Search over pressure for the mean nearest-neighbour distance of W2SeO9 (P4/mmm)

Target for W2SeO9 (P4/mmm): mean nearest-neighbour distance of 1.8747 Å, tolerance 0.0008 Å. The setting varied is pressure. Calculations use PBE in Quantum ESPRESSO 7.5. Runs are possible only at 0, 1.5, 3 and 4.5 GPa.

The starting run, at 3 GPa, yields 1.8792 Å. Current result: too high. Because pressure usually brings the atoms closer together, 4.5 GPa is the setting to try next. The run gives 1.8743 Å. This is within tolerance of the target, so the search ends. For exactly 1.8747 Å, interpolation gives about 4.38 GPa.